So for Li2TaNbO6 (I4mm), we're looking for the biaxial strain in the (001) plane where the volume per atom comes out at 12.50 Å³, within 0.02 Å³. The runs are MS2, done in VASP. We can't pick any setting we like. We can run at -0.75, 0, +0.75 and +1.5 %, and only there.

Let's begin at 0 %. We get 12.60 Å³. Our value is too high. Because stretching a crystal usually gives it more volume, the next step is -0.75 %. It gives 12.50 Å³. That is close enough to 12.50 Å³. The search is done after two runs.